### Shear strain between [0001] and [1-100] needed for a chosen mean nearest-neighbour distance in WN (WC type)

For WN (WC type), I need the shear strain between [0001] and [1-100] that brings the mean nearest-neighbour distance to 2.1266 Å, within 0.0030 Å. The runs use OFR2 in VASP 6.6.1. My choice is limited to 0, +2.25, +4.5 and +6.75 %.

Starting point 0 %. Result: 2.1921 Å.

Since the first run sat at an extreme setting and gave too high a value, only one direction is left to search. The next run used +4.5 %. It gave 2.1471 Å.

The last two points, joined by a straight line, put the target near +6.6 %. Closest available: +6.75 %. It gives 2.1263 Å.

This result is within the tolerance, so no further runs are needed.

I collect all runs in the table below, earliest first.

```
strain (%),mean nearest-neighbour distance (Å)
0,2.1921
4.5,2.1471
6.75,2.1263
```